### Identification of a crystal with a specified formation energy among crystals that contain aluminium

A formation energy of −0.4061 eV/atom, within 0.1000 eV/atom, is the target of this search among 11 crystals that contain aluminium. For each candidate, the formation energy is obtained from a separate PBEsol calculation in the unnamed plane-wave code.

Earlier calculations provide the mean nearest-neighbour distance for each candidate. These values are collected below.

| candidate | structure | mean nearest-neighbour distance (Å) |
|---|---|---|
| Al3GaSbAs2P | Cm | 2.434 |
| NbAlO4 | Pnc2 | 1.885 |
| La2ScAlO6 | P2_1/c | 2.028 |
| Al3Sb2As | P3m1 | 2.568 |
| TiAl2Ru3 | P4/mmm | 2.595 |
| Al3InSbAs3 | Cm | 2.500 |
| AlGaNi4Re2 | C2/m | 2.495 |
| TiAl | P4/mmm | 2.797 |
| BeAl2SiAs4 | I-42m | 2.331 |
| NaAlS2 | I-42d | 2.386 |
| AlGa2InSb4 | Pc | 2.669 |

Candidates are selected using a trend found in earlier results for crystals that contain aluminium: those with a larger mean nearest-neighbour distance mostly have a higher formation energy.

The calculation of NaAlS2 is carried out first and gives −1.2224 eV/atom.

A larger mean nearest-neighbour distance is sought in the next candidate because the last result lies below the target. This leads to Al3Sb2As, with 2.568 Å, which gives −0.1862 eV/atom.

From the last two results, a linear estimate points to a mean nearest-neighbour distance of roughly 2.529 Å. Among those left, Al3InSbAs3 is closest with 2.500 Å. It returns −0.2767 eV/atom.

Drawing a straight line through the last two points, the target should sit near a mean nearest-neighbour distance of 2.403 Å. Al3GaSbAs2P is nearest among those left, with 2.434 Å, and comes out at −0.3301 eV/atom.

With this result inside the tolerance, the crystal is identified as the one sought, after four runs.